The pressure is varied for YScAlN3 (I4mm). The aim is a minimum direct gap of 0.440 eV, with a tolerance of 0.009 eV. CP2K computes each run with PBE. The available settings are 0, 3, 6, 9 and 12 GPa. No others can be used.

The first run is at 0 GPa. It gives 0.584 eV.

An extreme setting was tried first. The value there is too high. Only one direction is left open. Setting 6 GPa is run next. It yields 0.483 eV.

A linear estimate puts the target at about 8.6 GPa. The closest setting we can use is 9 GPa. This yields 0.439 eV.

This is close enough. The search is complete after three runs.

The next table gives each run from this solution in sequence.

```
pressure (GPa)  minimum direct gap (eV)
0                                 0.584
6                                 0.483
9                                 0.439
```